Among 13 crystals that contain aluminium, a crystal with a volume per atom of 23.2 Å³ ± 0.8 Å³ is sought. Candidates are calculated one by one with WC in SIESTA. Each candidate is listed with its mean atomic mass, which is already known.

```
candidate     structure  mean atomic mass (u)
AlCo               R-3m                 42.96
Al3Ga              Cmmm                 37.67
AlGaBi2            P3m1                128.67
Al2CdS4             I-4                 42.09
AlInSbP           P-4m2                 73.63
AlN           rock salt                 20.49
Al2GaP2N           P3m1                 33.27
AlSb           wurtzite                 74.37
Al2Ni2Cu3Ag3         Pm                 68.56
GaAl3As4          P-43m                 56.29
ScZn2Al3O8         R-3m                 27.48
Al2CuAuSe4          I-4                 78.80
Al4B4As3N5         P3m1                 27.87
```

In earlier results for crystals that contain aluminium, mean atomic mass and volume per atom mostly rise together, with a higher mean atomic mass corresponding to a larger volume per atom. Candidates are chosen accordingly.

1. Run 1: Al2Ni2Cu3Ag3, volume per atom 13.7 Å³.
2. The value is below the target. The next candidate, Al2CuAuSe4, has a higher mean atomic mass (78.80 u) and gives 23.1 Å³.

This meets the target within the tolerance, and the search among the crystals ends here.